For ZnCd3Te2Se2 (P3m1), the strain along [0001] under uniaxial stress giving a maximum zone-centre phonon frequency without LO shift of 198 cm⁻¹, within 1 cm⁻¹, is located through SevenNet-0 calculations in SevenNet 0.13.0. Only the following settings are available for runs: -4.5, -3, -1.5 and 0 %.

The search begins at −1.5 %, with a result of 195 cm⁻¹. The result falls short of the target. A second run at −4.5 %, to find the direction, gives 202 cm⁻¹. A straight line through the last two runs reaches the target near −2.8 %. The nearest available setting, −3 %, gives 199 cm⁻¹. That meets the target within the tolerance. The search stops here after three runs.